Here the task is to find the share of Ga replaced by Al that brings the lattice parameter b of Ga5InN6 (Pm) to 3.221 Å, with a tolerance of 0.004 Å. The runs are done with TPSS in VASP. I can only run the calculation at 0, 40, 60, 80 and 100 %, so I will restrict the search to these settings.

I begin at 80 %, which gives 3.189 Å.

That is too low, and a single run does not tell me which way to go, so I try 60 % next. This gives 3.208 Å.

From a straight line through the two latest points I estimate about 46 %. So I run at 40 %, the nearest setting available, and find 3.223 Å.

This is close enough to the target of 3.221 Å, and the search ends after three runs.